Locating the biaxial strain in the (001) plane at which Hf3TiTe8 (P2/m) reaches a target mean nearest-neighbour distance

Search over biaxial strain in the (001) plane for Hf3TiTe8 (P2/m). Goal: mean nearest-neighbour distance 2.8216 Å ± 0.0009 Å. Each run uses PBE+D3(BJ) in VASP. Runs are available only at -1.5, -0.75, 0, +0.75 and +1.5 %.

At +0.75 % the result is 2.8336 Å. Stretching a crystal usually moves its atoms apart. With the value too high, the next run uses 0 % and gives 2.8285 Å. From a straight line through the two latest results, the target is expected near -1.01 %. At -0.75 %, the nearest setting available, the result is 2.8235 Å. Right direction, too short a step. The next run, at -1.5 %, gives 2.8189 Å. Result: no suitable setting. The target, 2.8216 Å, is bracketed by -1.5 % and -0.75 %, which are adjacent among the available settings. Neither is within tolerance. The nearest value, 2.8235 Å, comes from -0.75 %. Interpolating linearly gives about -1.06 %.